The aim here is to find the thickness of a film with (100) faces for which ScInO3 (C2/m) has an electron affinity of 4.57 eV, within 0.01 eV, using LDA calculations in CP2K. The geometries were taken from a preceding relaxation with PBEsol. Runs are limited to 5.7, 11.5, 17.2 and 23 Å, and no intermediate settings are available.

A first calculation is made at 17.2 Å and gives 4.54 eV.

This is too low, and a single run does not show which way to go, so a second run is made at 23 Å. It gives 4.53 eV.

Since the last step moved away from the target, the next setting is 11.5 Å, in the opposite direction. The result is 4.57 eV.

The target value is thus reached within the tolerance, and the search ends at this point.